The search covers 12 crystals of space group I-4m2 that contain phosphorus for a density of 5.156 g/cm³ ± 0.080 g/cm³. Each candidate is calculated separately with PET-MAD-S 1.6 in UPET. The candidates, with their known mean atomic mass:

```
candidate  mean atomic mass (u)
Al2GaSb2P                    66
Al5As4P                      47
Ga2CuPS2                     50
In2CuPS2                     65
Al2InAs2P                    58
Al5As3P2                     42
AlGa2SbP2                    58
GaB2P3                       31
Ga2InP3                      58
Al2GaP3                      36
In5As4P                      90
Ga5As4P                      68
```

For crystals of space group I-4m2 that contain phosphorus, earlier results link a higher mean atomic mass to a higher density in most cases. This trend guides which candidate comes next. The search starts with AlGa2SbP2: density is 4.214 g/cm³. The value is too low. In5As4P, whose mean atomic mass is higher at 90 u, gives 5.392 g/cm³. The value is too high. Al2GaSb2P, whose mean atomic mass is lower at 66 u, gives 4.234 g/cm³. To raise the value, Ga5As4P (mean atomic mass 68 u, so higher) is tried: 5.062 g/cm³. Search closed without a match after four runs. The results so far and the search rule indicate that the wanted crystal should have a mean atomic mass between 68 u and 90 u. None of the untried candidates falls in that interval. Closest result: Ga5As4P, at 5.062 g/cm³.